**Tuning the density of CdTe (rock salt) through the share of Te replaced by S**

Our aim is to find the share of Te replaced by S at which CdTe (rock salt) has a density of 6.926 g/cm³, within 0.060 g/cm³. To this end we carry out a series of PET-OMat-S calculations in UPET 0.3.1. Here the choice is limited: a run can be performed at 0, 25, 50, 75 and 100 %, and at no other setting.

At 100 %, the first calculation gives a value of 5.753 g/cm³. The first run was made at one end of the range of settings, and its value came out too low. Only settings on one side of it are left to try, so we turn next to 50 %, which gives 6.353 g/cm³. Fitting a straight line to the last two points, we expect the target at about 2 %, so the next run is at 0 %, the nearest available setting. It yields 6.904 g/cm³. The result therefore lies close enough to the target of 6.926 g/cm³, and we stop after three runs.